## Finding the biaxial strain in the (110) plane that gives SnO2 (rutile) a chosen strain normal to the plane

At which biaxial strain in the (110) plane does the strain normal to the plane of SnO2 (rutile) reach -0.8 %, within 0.1 %? Calculations with SevenNet-0 in SevenNet 0.13.0 answer this. Results can be obtained at -2, -1, +1 and +2 % only.

The first run, at -2 %, gives 0.8 %. So far the value is too high. It is known that a crystal that is stretched in a plane usually gets thinner across it. This points to -1 % as the next setting. The result is 0.4 %. The linear estimate from the last two runs is about +2.0 %. The next run uses the nearest available setting, +2 %, and gives -0.8 %. This is within the tolerance. The search ends.